This section searches 9 crystals of four elements for a crystal with an elastic constant C12 of 152.24 GPa, to within 7.00 GPa. Each candidate in turn is calculated in UPET with PET-OMAD-S.

Values of the volume per atom, known from earlier calculations, are available for all candidates and are gathered below.

```
candidate	structure	volume per atom (Å³)
SrMg2AsP	P4mm	26.62
KTi2PC	P4mm	21.51
Na4TlBrCl4	R-3m	24.63
HfV5CN5	P3m1	9.02
Ba2Ag2CS	P-6m2	23.05
Ti2NbW3N6	P3m1	9.91
YScIn2N4	R-3m	12.61
CdCu3Se2S2	P3m1	19.82
CaAl2GaAs	P3m1	21.31
```

Among crystals of four elements, a larger volume per atom has mostly gone together with a lower elastic constant C12 in earlier results, and the search makes use of this.

We begin with Na4TlBrCl4, which gives 12.45 GPa. Since the value falls short of the target, the search moves to YScIn2N4, whose volume per atom of 12.61 Å³ is smaller. Its result is 116.56 GPa. Being too low, the value points to a smaller volume per atom. Accordingly, HfV5CN5 (9.02 Å³) is calculated next, giving 204.54 GPa. According to a straight line through the two most recent results, the target corresponds to a volume per atom of about 11.15 Å³. Of the crystals not yet calculated, Ti2NbW3N6, with 9.91 Å³, lies nearest, and it gives 197.43 GPa. In this case the search yields no crystal that meets the requirement. According to the calculations and the rule that directed the choice of candidates, the volume per atom sought lies between 9.91 Å³ and 12.61 Å³. None of the untried crystals has a value there. The closest of the results, 116.56 GPa, was obtained for YScIn2N4 in the course of four runs.